We seek the strain along [100] under uniaxial stress at which the mean nearest-neighbour distance of Zn4Cu (C2/m) comes to 2.626 Å, within 0.001 Å. Each run is a calculation with MACE-MPA-0 in MACE 0.3.16. Calculations can be run only at the settings 0, +1, +2 and +3 %.

The first run, at 0 %, gives 2.622 Å. The value so far is too low. It is known that stretching a crystal usually moves its atoms apart. The next setting is therefore +1 %, on the side this points to. It gives 2.625 Å. With this result the target is met within the tolerance. In total the search took two runs.